The runs below search 12 crystals that contain barium for one with an electronic permittivity of 5.1, within 0.1. Candidates are taken in turn, and each is calculated with PBEsol in VASP 6.6.1.

For each candidate, the band gap is already available from earlier calculations and is collected in the table that follows.

| candidate | structure | band gap (eV) |
|---|---|---|
| BaSrHf2O6 | Fm-3m | 3.590 |
| Ba4ZrHf2TiO12 | P4/mmm | 2.385 |
| Ba3CdF8 | Pm-3m | 4.598 |
| Ba2Cu2O3 | C2/m | 1.766 |
| BaMo2PbO8 | I-4 | 3.121 |
| BaNa2SiS4 | I-42m | 2.852 |
| BaSrTiSnO6 | I-4 | 3.013 |
| BaTiSO2 | Pmm2 | 1.379 |
| Ba4Sr2H3N3 | C2/m | 1.703 |
| BaCuSF | P4/nmm | 1.504 |
| BaSrHf2O6 | Imm2 | 3.861 |
| BaCaZrHfO6 | F-43m | 3.385 |

Since earlier results for crystals that contain barium show that those with a larger band gap mostly have a lower electronic permittivity, the band gap served as a guide in choosing the next candidate.

The search starts with BaTiSO2, whose electronic permittivity comes out at 6.7. Being above the target, this calls for a larger band gap. The next candidate is therefore BaNa2SiS4, whose band gap of 2.852 eV leads to 4.4. According to a linear estimate based on the last two results, a band gap of about 2.404 eV should meet the target. Of the remaining candidates, Ba4ZrHf2TiO12 lies closest at 2.385 eV, and the calculation returns 5.2. The calculation for Ba4ZrHf2TiO12 gives 5.2, which meets the target, so the search ends here after three runs.